For ZrMoN2 (P-6m2), we look for the thickness of a film with (11-20) faces that gives a surface energy of 2.39 J/m² (within 0.01 J/m²). Calculations with PBEsol in Quantum ESPRESSO 7.5 will tell us. Our choice is limited to 4.4, 5.9, 7.3 and 8.8 Å. Any other setting is outside what we can compute.

We start at 4.4 Å. The result is 2.48 J/m². The first run sat at the edge of the available settings. Its result was too high, so every remaining candidate lies on one side. We try 7.3 Å and get 2.34 J/m².

Now the target is bracketed. It falls between the values at 4.4 Å and 7.3 Å. We run at 5.9 Å, in between. The result is 2.39 J/m². This is within the tolerance, and the search ends. In total we made three runs.